The volume per atom of ScAl2InN4 (P3m1) should come to 12.782 Å³, within 0.020 Å³. The biaxial strain in the (10-10) plane that achieves this is sought with PBE in VASP. The available settings are -1, 0, +1 and +2 %, and nothing in between can be run.

The first run, at 0 %, gives 12.937 Å³. Current value: too high. It is known that stretching a crystal usually gives it more volume. Accordingly, -1 % comes next and gives 12.784 Å³. Close enough to 12.782 Å³. The search stops after two runs.